### Finding the biaxial strain in the (010) plane that gives In4Te2SeS (Fmm2) a target volume per atom

We look for the biaxial strain in the (010) plane at which In4Te2SeS (Fmm2) has a volume per atom of 29.178 Å³, within 0.060 Å³, using PBEsol calculations in VASP. Calculations are available only at the following settings: -1, 0, +1 and +2 %.

The first run, at 0 %, gives 28.411 Å³.

The value so far is too low. Since stretching a crystal usually gives it more volume, the next run moves to +1 %, which gives 28.795 Å³.

From the last two runs, a linear estimate gives about +2.0 %. The closest available setting, +2 %, yields 29.203 Å³.

That falls within the tolerance, which ends the search. It took three runs in total.